Using PBEsol in SIESTA 5.4.2, we calculate the volume per atom of one candidate at a time, looking among 11 crystals of space group R32 for one that gives 30.60 Å³ within 0.50 Å³.

Here is the mean atomic mass of each candidate, known before the search begins.

\begin{tabular}{lr}
\hline
candidate & mean atomic mass (u) \\
\hline
TaNb2N3 & 68.1 \\
Ag5As & 102.4 \\
GaInSe3 & 84.3 \\
SrZrAl2O6 & 32.9 \\
ZrGa2PbO6 & 53.4 \\
Sr3LaSi8 & 52.2 \\
Au5Pd & 181.9 \\
Sr3CaSi8 & 44.0 \\
AlInO3 & 38.0 \\
Pb5Bi & 207.5 \\
CO2 & 14.7 \\
\hline
\end{tabular}

Among crystals of space group R32, earlier results show that the volume per atom is mostly larger when the mean atomic mass is higher. This guides our choice of candidate. To begin, we take Au5Pd, which gives 16.82 Å³. Too low. The next candidate should have a higher mean atomic mass, so we take Pb5Bi, at 207.5 u, and get 30.91 Å³. We are now close enough to the target of 30.60 Å³, and this crystal is the one we wanted.